The question here is at which biaxial strain in the plane normal to [111] the volume per atom of MgTe (zinc blende) reaches 32.43 Å³, within 0.07 Å³. I answered it with PBEsol calculations in the unnamed code. We were limited to runs at -2.5, -2.08, -1.67, -1.25, -0.83, -0.42, 0, +0.42, +0.83, +1.25, +2.08 and +2.5 %.

A first run is made at 0 %. It gives 33.38 Å³.
So far the result is too high. Since stretching a crystal usually gives it more volume, the next setting should be −1.67 %. The run with −1.67 % gives 32.73 Å³.
A linear estimate from the last two runs puts the target near −2.44 %. The closest setting I can use is −2.5 %. The result there is 32.41 Å³.
The target of 32.43 Å³ is met within the tolerance. The search took three runs.

The following table gives each run in the order of calculation.

```
strain (%),volume per atom (Å³)
0,33.38
-1.67,32.73
-2.5,32.41
```